The aim is to identify which of 8 crystals of space group I-4 has a minimum direct gap of 1.586 eV, within 0.100 eV. The minimum direct gap is calculated for one candidate at a time, using WC in GPAW. The atomic positions and cell parameters were fixed at the result of a preceding relaxation with PBE. The known values of mean atomic mass for the candidates are given below.

```
candidate,mean atomic mass (u)
LuScTa2O8,59
In2CdTe4,122
Ga2CdTe4,109
Al2CdTe4,97
LaScTa2O8,56
SrZrSnPbO6,60
SrZrHfPbO6,66
SrZrTiPbO6,53
```

Previous calculations on crystals of space group I-4 show a tendency for the minimum direct gap to be smaller when the mean atomic mass is higher. This tendency informs the choice of the next candidate.

The first calculation is carried out for SrZrSnPbO6 and yields a minimum direct gap of 3.202 eV.

The value lies above the target. The search therefore moves to Al2CdTe4, whose mean atomic mass of 97 u is higher, and obtains 1.577 eV.

The value agrees with the target of 1.586 eV within the tolerance, so this crystal is the one being looked for.